Target: a volume per atom of 9.645 Å³ (within 0.030 Å³) for AlB3N4 (Imm2). The pressure is varied and each setting is calculated with PBE+D3(BJ) in VASP. The answer is limited to the computed settings, which are 0, 0.5, 1 and 2 GPa.

A first calculation at 0 GPa yields 9.853 Å³. So far the value is too high. It is known that pressure lowers the volume per atom. Accordingly 0.5 GPa is tried next and yields 9.697 Å³. Since the last step fell short in the right direction, the search moves on to 1 GPa. The result is 9.564 Å³. The target of 9.645 Å³ lies between the results for 0.5 GPa and 1 GPa, which are neighbouring settings, but neither result is within the tolerance. The closest is 0.5 GPa, with 9.697 Å³. A straight line between the two results reaches the target at about 0.70 GPa.